The aim here is to find the strain along [111] under uniaxial stress at which AlAs (zinc blende) has a minimum direct gap of 2.73 eV, to within 0.01 eV, using HSE06 in VASP. The crystal structures had been relaxed beforehand with PBEsol. We can run calculations at 0, +0.75, +1.5 and +2.25 %, and at no other settings.

The first run, at +2.25 %, gives 2.64 eV. With the first run already at an end of the range and its value too low, there was just one direction left to go. Moving that way to +1.5 % gave 2.73 eV. This meets the tolerance, and the search ends here, having taken two runs in total.